The aim here is to find the biaxial strain in the (11-20) plane at which the density of ScAlO3 (R32) reaches 3.866 g/cm³, within 0.007 g/cm³. Calculations with MACE-MPA-0+D3(BJ) in MACE provide the answer. Because runs can only be performed at -1.5, -0.75, 0, +0.75 and +1.5 %, the question comes down to choosing among these settings.

The first run, at 0 %, gives 3.935 g/cm³. So far the result is too high. Physics offers a guide here: stretching a crystal usually lowers its density. Following that hint, the next run uses +1.5 % and yields 3.862 g/cm³. This result is close enough to the target of 3.866 g/cm³, and the search stops.